On the biaxial strain in the (001) plane required for a specified volume per atom in Zn3Ni3Ge2 (Pm)

Calculations with PET-OMat-S in UPET 0.3.1 are used to find the biaxial strain in the (001) plane at which the volume per atom of Zn3Ni3Ge2 (Pm) matches 13.21 Å³, with a tolerance of 0.01 Å³. Runs were possible at 0, +0.5, +1 and +1.5 % only, and the discussion below is confined to these settings.

As a starting point, the calculation at 0 % gives 13.04 Å³. At +1 %, the calculation gives 13.15 Å³. This setting was selected because the preceding value was too low and because stretching a crystal usually gives it more volume.

The straight line defined by the last two results crosses the target at roughly +1.55 %. The run at +1.5 %, the nearest setting, gives 13.21 Å³. This is sufficiently close to the target value of 13.21 Å³, and the search ends here.